**Screening crystals of three elements by mean nearest-neighbour distance**

The task is to find which of 9 crystals of three elements has a mean nearest-neighbour distance of 2.6889 Å, give or take 0.0300 Å. Each candidate is calculated in turn with PET-MAD-S 1.6+D3(BJ), using UPET. The following table shows the mean atomic mass of each candidate, a property available before the search begins.

| candidate | mean atomic mass (u) |
|---|---|
| YAlN2 (P3m1) | 35.98 |
| Bi3SbTe6 (Pm) | 151.43 |
| Ga8P5N3 (I-4m2) | 47.17 |
| ScInN2 (P4/mmm) | 46.95 |
| AlGa2P3 (P3m1) | 43.23 |
| ZnGeN2 (P3m1) | 41.51 |
| Hg2TeSe (P-4m2) | 151.94 |
| ZrSiSe (P4/nmm) | 66.09 |
| Y2InN3 (P-3m1) | 55.78 |

Earlier results for crystals of three elements show that those with a higher mean atomic mass mostly have a larger mean nearest-neighbour distance as well. This trend guides the choice among the candidates.

The first candidate is Ga8P5N3, whose mean nearest-neighbour distance comes out at 2.1087 Å. This is too low, so the next candidate should have a higher mean atomic mass: Bi3SbTe6, with 151.43 u. It gives 3.0457 Å. To bring the value down toward the target, we take ZrSiSe, with a lower mean atomic mass of 66.09 u. Its result is 2.6806 Å. The value now falls within the accepted range around the target, so this is the crystal the search was after.